The question addressed here is what biaxial strain in the (0001) plane gives NbN (NiAs type) a product of resistivity and mean free path of 22.629 ×10⁻¹⁶ Ω m², to within 0.200 ×10⁻¹⁶ Ω m². Each step is a calculation with r2SCAN, carried out in the unnamed plane-wave code. The available settings are limited to -1, 0, +1 and +2 %.

The first run, at 0 %, gives 25.031 ×10⁻¹⁶ Ω m². Too high so far. To establish the direction, a second point is taken at +1 %, which yields 23.868 ×10⁻¹⁶ Ω m². The last two runs, joined by a straight line, point to about +2.1 %. Taking the nearest available setting, +2 %, gives 22.571 ×10⁻¹⁶ Ω m². This meets the target within the tolerance, and the search finished after three runs.